The aim here is to find the biaxial strain in the (010) plane at which the density of GaInN2 (Cm) reaches 6.666 g/cm³ within 0.020 g/cm³, using PET-OMAD-S calculations in UPET 0.3.1. Runs are available at -1.2, 0, +1.2 and +2.4 % and at no other settings, which means the setting in question can only be one of these.

Starting at 0 %, the calculation gives 6.614 g/cm³. It is known that stretching a crystal usually lowers its density. With the current value too low, this pointed the search toward -1.2 %, and the run there gave 6.710 g/cm³. The settings -1.2 % and 0 % sit next to each other and their results enclose 6.666 g/cm³, but both fall outside the tolerance. Of the two, -1.2 % comes closest, at 6.710 g/cm³. A straight line drawn between the results meets the target at roughly -0.7 %.